## A target formation energy among crystals of space group I4/mmm

Among 12 crystals of space group I4/mmm, we seek one with a formation energy of −1.392 eV/atom, allowing a deviation of 0.100 eV/atom. Each candidate is calculated separately with SevenNet-l3i5, using SevenNet 0.13.0. Values of the mean nearest-neighbour distance for all candidates, taken from earlier calculations, appear in the following table.

```
candidate   mean nearest-neighbour distance (Å)
Ba3Sc2O6                                 2.2364
MnCo5Pt2                                 2.5961
Sr4Sb2O                                  2.8636
Sc2TeO2                                  2.3638
Cr2Au                                    2.5374
Al2Co2Pt                                 2.4678
Ag8Sn                                    2.9276
VSi2                                     2.5583
Al4CoNiRu2                               2.5500
CaAg2Ge2                                 2.7014
Mg2Al5                                   2.8813
Nb2O5                                    1.9345
```

For crystals of space group I4/mmm, earlier results show that the mean nearest-neighbour distance and the formation energy mostly rise together, with a larger mean nearest-neighbour distance usually meaning a higher formation energy. This pattern guided which candidates were tried.

The search starts with Ba3Sc2O6, whose formation energy comes out at −3.044 eV/atom. The result is too low. A crystal with a larger mean nearest-neighbour distance is chosen next, namely MnCo5Pt2, with 2.5961 Å, and the calculation gives −0.067 eV/atom. Drawing a straight line through the two most recent results places the target near a mean nearest-neighbour distance of 2.4360 Å. The nearest remaining candidate is Al2Co2Pt (2.4678 Å), which yields −0.643 eV/atom. A linear estimate from the last two results suggests a mean nearest-neighbour distance of about 2.3010 Å. Among the crystals not yet calculated, Sc2TeO2 is the closest, at 2.3638 Å, and its result is −2.739 eV/atom. For this search, the expected mean nearest-neighbour distance lay between 2.3638 Å and 2.4678 Å, as indicated by the results so far and by the rule used to choose candidates. Since no untried candidate has a mean nearest-neighbour distance in that window, the search was ended there. The closest value came from Al2Co2Pt, at −0.643 eV/atom.